This section looks for the share of Ni replaced by Pd at which Ni4Ir4Si5Ge3 (Pm) has a lattice parameter a of 6.19 Å. A deviation of 0.01 Å is allowed. The calculations use PET-OMat-S in UPET. Results can be computed for 0, 25, 50, 75 and 100 %, but not for any other setting.

A first run is made at 75 %. It gives 6.15 Å. The first result is too low. It is not yet clear which way to go. To find out, a run at 100 % follows. It gives 6.19 Å. This value is close enough to 6.19 Å. No further runs are needed.